The task: find which of 12 crystals that contain carbon reaches a volume per atom of 15.0 Å³, within 0.4 Å³, calculating one candidate at a time with PBE in the unnamed code.

The candidates and their known mean atomic mass are as follows:

```
candidate    structure  mean atomic mass (u)
Ti2C5             P4mm                 22.26
OsC3            P6/mmm                 56.57
SbC               Pnma                 66.89
B6C             P4/mmm                 10.98
ZrMo3C          P4/nmm                 78.22
Be2Ga2C3          R-3m                 27.64
Zr2C            I4/mcm                 64.82
TiNi3C           Pm-3m                 47.19
TiC             P6/mmm                 29.94
SbC        zinc blende                 66.89
Zr2Ti3C5        I4/mmm                 38.61
Cd3C        Cu3Au type                 87.31
```

The choice is guided by earlier results for crystals that contain carbon: where the mean atomic mass is higher, the volume per atom is mostly larger as well. For SbC (Pnma), the first candidate, the volume per atom is 15.9 Å³. This is more than the target, which points toward a lower mean atomic mass. Zr2C, with 64.82 u, gives 15.2 Å³. This crystal is the one looked for, found after two runs.